### The biaxial strain in the (001) plane at which La2Al2InSb (Imm2) reaches a given mean nearest-neighbour distance

Let us ask at what biaxial strain in the (001) plane the mean nearest-neighbour distance of La2Al2InSb (Imm2) equals 2.8674 Å, allowing a tolerance of 0.0020 Å. The answer comes from calculations with PBE, made in the unnamed code. Calculations are available only at the following settings: -3, -2, -1 and 0 %.

A first calculation at -1 % yields 2.8785 Å. It helps here to recall that stretching a crystal usually moves its atoms apart. The value obtained so far is too high, so the next run uses -3 %, on the side this indicates, and yields 2.8572 Å. A straight line through the last two runs reaches the target at about -2.0 %. The nearest setting available is -2 %, which gives 2.8674 Å. That is within the tolerance, and the search stops here.